The aim here is to find the share of Li replaced by Na at which the volume per atom of Li4VInO6 (Cm) equals 12.3 Å³ to within 0.2 Å³. The calculations use PBEsol as implemented in VASP. Calculations are available only at 0, 25, 50, 75 and 100 %.

A first calculation at 50 % yields 14.4 Å³.

The result lies above the target. To find out which way to move, a second run is made at 75 %, giving 14.5 Å³.

The direction was wrong, so the setting is changed to 25 % on the other side. There the value is 12.2 Å³.

This satisfies the tolerance around the target 12.3 Å³, and the search concludes after three runs.